Screening films with (11-20) faces for a given density of states near the Fermi level

The question is which of 12 films with (11-20) faces has a density of states near the Fermi level of 0.454 states/eV per atom, within 0.020 states/eV per atom. The density of states near the Fermi level was calculated for one candidate at a time, with PBEsol in the unnamed code. From earlier calculations, the mean nearest-neighbour distance is already available for all candidates:

```
candidate          crystal structure                   film  mean nearest-neighbour distance (Å)
RuW(11-20)                      R-3m                  8.3 Å                               2.5830
MnCoSn(11-20)               P6_3/mmc                  8.6 Å                               2.5178
MnFeNiPt(11-20)                  R3m                  6.7 Å                               2.4458
TaSiC2(11-20)                    R3m                  9.6 Å                               1.9051
La2CoCuO6(11-20)                 R-3                  8.2 Å                               1.9587
NbS(11-20)                 NiAs type                  8.1 Å                               2.4242
LiOsO3(11-20)                   R-3c                  5.1 Å                               1.8671
TiB2(11-20)                   P6/mmm                  7.5 Å                               1.9204
Ta10B3P5C2(11-20)                  –  8 Å, C at the surface                               2.2528
MoN(11-20)                   WC type                 12.8 Å                               2.1259
ThAl2(11-20)                  P6/mmm                  6.6 Å                               2.7957
TaNb2N3(11-20)                 P-6m2                  5.9 Å                               2.0983
```

Earlier results for films with (11-20) faces show that those with a larger mean nearest-neighbour distance mostly also have a higher density of states near the Fermi level, and this is used to guide the choice of candidates.

The calculation for MoN(11-20), the first candidate, gives 0.568 states/eV per atom.

The value is too high. Moving to a smaller mean nearest-neighbour distance, the next candidate was La2CoCuO6(11-20), with 1.9587 Å, and it gave 0.556 states/eV per atom.

That is too high, so the next candidate should have a smaller mean nearest-neighbour distance: TaSiC2(11-20), at 1.9051 Å. It gave 0.247 states/eV per atom.

Too low, so TiB2(11-20) was next, as its mean nearest-neighbour distance of 1.9204 Å is larger. The result was 0.446 states/eV per atom.

This crystal is accordingly the one that was being looked for, and no further candidates need to be examined.